**Which of the crystals with the zinc-blende structure reaches the wanted elastic constant C11?**

This report follows a search among 8 crystals with the zinc-blende structure. The target is an elastic constant C11 of 124 GPa within 3 GPa, and we calculate each candidate with PW91 in GPAW.

The following table collects the mean nearest-neighbour distance of the candidates from earlier calculations.

```
candidate  mean nearest-neighbour distance (Å)
HgO                                      2.294
AlP                                      2.384
ZnS                                      2.354
ZnSe                                     2.478
ZnO                                      1.995
AlSb                                     2.689
ZnTe                                     2.668
BAs                                      2.085
```

The search relies on earlier results for crystals with the zinc-blende structure, in which a larger mean nearest-neighbour distance mostly comes with a lower elastic constant C11. For AlSb, the first candidate, we get 77 GPa. Too low. We therefore turn to AlP, whose mean nearest-neighbour distance is smaller at 2.384 Å, and obtain 126 GPa. With this result the crystal matches 124 GPa, and the search stops after two runs.